## Mean nearest-neighbour distance of Cu2Sb2Se5 (single layer) as a function of biaxial strain in its plane

The aim is to find the biaxial strain in its plane at which the mean nearest-neighbour distance of Cu2Sb2Se5 (single layer) reaches 2.6838 Å, within 0.0020 Å. This is determined with SevenNet-0 calculations in SevenNet 0.13.0. Runs are available at -2, -1, 0, +1 and +2 % and at no intermediate or further settings.

The first calculation is done at 0 % and gives 2.6777 Å. It is known that stretching a crystal usually moves its atoms apart. With the current value too low, this points to +2 % as the next setting. The run gave 2.6987 Å. A straight line through the last two runs reaches the target at about +0.6 %. The nearest available setting is +1 %, which gives 2.6883 Å. No available setting meets the target. The neighbouring settings 0 % and +1 % give results on either side of 2.6838 Å, both outside the tolerance. +1 % comes closest with 2.6883 Å, and linear interpolation places the target at about +0.6 %.